The question is which biaxial strain in the (0001) plane brings the minimum direct gap of MgZrGe2O5 (P3m1) to 1.198 eV, within 0.010 eV. Calculations with optB88-vdW in SIESTA answer it. Before these calculations, each structure was relaxed with r2SCAN+rVV10. The set of possible settings is limited to -0.75, 0, +0.75 and +1.5 %.

At 0 %, the first result is 1.138 eV. That is too low. The direction is not yet clear, so a second run follows at +1.5 %. It gives 1.224 eV. The linear estimate from the last two runs is about +1.05 %. The closest setting on offer is +0.75 %. The result is 1.176 eV. The search finds no suitable setting. +0.75 % and +1.5 % are adjacent, and 1.198 eV lies between their results. Both miss the tolerance. The best of the two is +0.75 %, at 1.176 eV. A linear estimate places the target at about +1.09 %.